**Which strain along [111] under uniaxial stress gives SiC (zinc blende) the right transverse strain**

We want to find the strain along [111] under uniaxial stress at which SiC (zinc blende) has a transverse strain of −0.15 %, give or take 0.03 %. To get there, we run PET-OMat-S in UPET. Keep in mind that the choices are -3, -1.5, +1.5 and +3 %. We can't do a run at any other setting.

First try: −1.5 %, which gives 0.16 %.

So far the result is too high. The physics helps here: a crystal that is stretched in one direction usually shrinks across it. Following that, we pick +1.5 %, which comes out at −0.13 %.

That's within the tolerance of the target, so we can stop here.